**Candidates among films with (100) faces with a prescribed ionisation energy**

Which of 10 films with (100) faces has an ionisation energy of 5.344 eV, within 0.100 eV? Candidates were calculated one after another with LDA in VASP.

For each candidate, the table below lists the mean nearest-neighbour distance from earlier calculations.

```
candidate,crystal structure,film,mean nearest-neighbour distance (Å)
HfSnO4(100),Cmmm,10.1 Å,2.005
Zr2TeSO2(100),P2_1,11.6 Å,2.240
AlGa3O6(100),–,"12 Å, Al at the surface",1.841
Ga2O3(100),C2/m,11.8 Å,1.851
TiO2(100),Pbcn,4.5 Å,1.781
NaAg2SbS4(100),I-42m,6.1 Å,2.384
Bi2TeO2(100),I4/mmm,7.9 Å,2.340
ScInN2(100),C2/m,6.8 Å,2.202
B3PN2(100),Imm2,8.3 Å,1.589
CaMoS2Cl(100),I-4m2,7.6 Å,2.406
```

For films with (100) faces, earlier results indicate that the ionisation energy is mostly lower where the mean nearest-neighbour distance is larger. This served as a guide in the search. Starting with HfSnO4(100), we obtain an ionisation energy of 7.545 eV. With the value above the target, we turned to NaAg2SbS4(100), whose mean nearest-neighbour distance is larger at 2.384 Å, giving 5.412 eV. No other candidates were needed, because this crystal meets the target of 5.344 eV within the tolerance.